**Locating the strain along [0001] under uniaxial stress that yields a desired volume per atom for NbAl10W (P312)**

Using UPET 0.3.1 with PET-OMat-S, we search for the strain along [0001] under uniaxial stress that brings the volume per atom of NbAl10W (P312) to 15.63 Å³ within 0.01 Å³. Runs can be carried out only at -3, -2, -1 and 0 %, with no intermediate settings.

The search begins at 0 %, with a result of 15.84 Å³. -1 % is chosen next because the value is too high and stretching a crystal usually gives it more volume. This run gives 15.74 Å³. Linear estimation from the two latest runs gives about -2.1 %. The nearest available setting is -2 %, which returns 15.67 Å³. Drawing a straight line through the last two results points to about -2.6 %. The run at -3 %, closest to this, gives 15.63 Å³. No further adjustment is required, as this result meets the tolerance.

Below, the runs appear in the order in which they were made.

| strain (%) | volume per atom (Å³) |
|---|---|
| 0 | 15.84 |
| -1 | 15.74 |
| -2 | 15.67 |
| -3 | 15.63 |